## Screening crystals of four elements by minimum direct gap

Target: a minimum direct gap of 1.8 eV, within 0.1 eV. The candidates are 13 crystals of four elements. We run optB88-vdW calculations in CP2K, one crystal after another. Before these calculations, all structures had been relaxed with PBE+D3(BJ).

The mean atomic mass is already known for every candidate. It is listed below.

```
candidate    structure  mean atomic mass (u)
Sb3AsTe3Se3        R3m                   106
GaB5Sb3N3           C2                    44
WMoTeSe3        Pmn2_1                   107
WMoTeS3           P3m1                    84
W2Mo2Se7S         P3m1                    95
Zr2Cd2P3Cl3       C2/m                    61
WMoSe2S2            Cm                    84
Al2InBN4            Cm                    29
ZrHf3N4Cl4          Cm                    69
ZrPtSe2S2         P3m1                    85
YBiTeO2           I4mm                    91
ScSbTeSe2          R3m                    90
BiSbTe2Se          R3m                   133
```

Among crystals of four elements, a higher mean atomic mass mostly goes with a smaller minimum direct gap. This comes from earlier results. It helps us pick the next candidate. For YBiTeO2, the first candidate, we get 1.6 eV. Below target. The next choice is WMoTeS3, with a lower mean atomic mass of 84 u. Its result is 1.3 eV. With WMoTeS3, the value moved away from the target. This shows that the mean atomic mass is only a rough guide. Since the value is too low, we look for a lower mean atomic mass. Zr2Cd2P3Cl3 has 61 u. It gives 0.8 eV. Against expectation, Zr2Cd2P3Cl3 lands further from the target. Other factors besides the mean atomic mass play a role. Since the value is too low, we look for a lower mean atomic mass. Al2InBN4 has 29 u. It gives 1.7 eV. The result is close enough to the target. So this crystal is the one we wanted.